Target: a maximum zone-centre phonon frequency without LO shift of 314 cm⁻¹, tolerance 10 cm⁻¹, among 11 crystals of space group R3m. The calculations use PET-OMat-S in UPET and treat one candidate at a time. The following list shows the mean atomic mass, known for all candidates.

| candidate | mean atomic mass (u) |
|---|---|
| Ga4SbAs2P | 72.68 |
| Al8SbAs2P5 | 40.15 |
| BaZrPCl | 73.74 |
| NaTiIN | 52.94 |
| Si2GeSn | 61.88 |
| NbCrCN | 42.73 |
| Zn5SeS4 | 53.41 |
| GeSnN2 | 54.84 |
| Al3Ga2Sb3As2 | 73.55 |
| Mg2Zn5CdSe8 | 69.98 |
| MgHg4Te2Se3 | 131.88 |

The choice follows a trend seen in earlier results for crystals of space group R3m. Those with a higher mean atomic mass mostly have a lower maximum zone-centre phonon frequency without LO shift. For Al3Ga2Sb3As2, the first candidate, the calculation gives 350 cm⁻¹. The result exceeds the target. We move to a higher mean atomic mass and pick BaZrPCl (73.74 u), which gives 321 cm⁻¹. This crystal meets the target of 314 cm⁻¹. The search ends after two runs.